This search looks for the biaxial strain in the (110) plane at which the volume per atom of GaInN2 (P-4m2) comes to 13.638 Å³, within 0.020 Å³. Each run uses SevenNet-l3i5+D3(BJ) in SevenNet. Only the values -2, -1, 0, +1 and +2 % can be sampled in the calculations.

We start at 0 %. The result is 13.543 Å³. The last value was too low. It is known that stretching a crystal usually gives it more volume. This points to +1 % as the next setting. The run gave 13.633 Å³. This result lies close enough to the target of 13.638 Å³. The search stops after two runs.